The question was which of 11 crystals that contain fluorine would reach a band gap of 11.20 eV, to within 0.30 eV. To answer it, the band gap was calculated for one candidate after another with PBE0@PBE, using GPAW. For the geometry, structures that had previously been relaxed with PBE were used.

Before the search began, the mean atomic mass of each candidate was known. It is given below.

```
candidate        mean atomic mass (u)
LiAgF2 (I-42d)                  38.20
Pt3PO4F3 (R3)                   67.02
CdF2 (fluorite)                 50.14
CaZnI2F2 (R-3m)                 66.21
YF3 (Pnma)                      36.48
CaF2 (Pnma)                     26.02
Cs4HCl2F (Cmmm)                 77.82
PbF2 (Pnma)                     81.73
CaF2 (fluorite)                 26.02
LiHF2 (R-3m)                    11.49
CaBPF10 (P-62m)                 20.91
```

Since earlier results for crystals that contain fluorine mostly paired a higher mean atomic mass with a smaller band gap, this was used to decide which candidate to try.

The first candidate was CaF2 (Pnma), with a calculated band gap of 10.43 eV.

This was too low, so a crystal with a lower mean atomic mass was chosen next: CaBPF10, whose mean atomic mass was 20.91 u. It gave 10.57 eV.

Since the result was below the target, I moved to a lower mean atomic mass and took LiHF2 (11.49 u). This gave 11.11 eV.

The search finished with LiHF2, whose result of 11.11 eV met the target after three runs.